# A search of sheets that contain zirconium for a specified minimum direct gap

We sought, among 15 sheets that contain zirconium, a crystal with a minimum direct gap of 0.610 eV to within 0.030 eV. Candidates were calculated one after another with PBE using CP2K 2026.2. Earlier calculations provide the mean nearest-neighbour distance for all candidates, as summarised below.

| candidate | mean nearest-neighbour distance (Å) |
|---|---|
| Zr2SeS3 | 2.5928 |
| ZrPtSeS3 | 2.4566 |
| ZrHf2Se6 | 2.6803 |
| Zr2PtSe6 | 2.6128 |
| ZrSn3Se4S4 | 2.6544 |
| Zr2TiSe3S3 | 2.5273 |
| Zr2Se3S | 2.6370 |
| ZrSnS4 | 2.5785 |
| ZrTe2 | 2.9442 |
| Zr3Se5S | 2.6418 |
| Zr2TiSe6 | 2.6259 |
| ZrPtSe4 | 2.6008 |
| ZrSn2Se6 | 2.7359 |
| Zr4TeSe4S3 | 2.6374 |
| Zr4BrN4Cl3 | 2.3270 |

The choice of candidates was guided by earlier results for sheets that contain zirconium, in which a larger mean nearest-neighbour distance mostly goes with a smaller minimum direct gap. The calculation for Zr4TeSe4S3, taken first, gives 0.426 eV. As the result falls short of the target, we turned to a crystal with a smaller mean nearest-neighbour distance, namely ZrSnS4 (2.5785 Å), which yields 0.751 eV. Linear estimation from the two most recent results points to a mean nearest-neighbour distance of about 2.6041 Å. Among the remaining crystals, ZrPtSe4, with 2.6008 Å, is closest and gave 0.693 eV. As the result exceeds the target, we turned to a crystal with a larger mean nearest-neighbour distance, namely Zr2TiSe6 (2.6259 Å), which yields 0.605 eV. As this value matches the target within the tolerance, the search ends with this crystal, after four runs in total.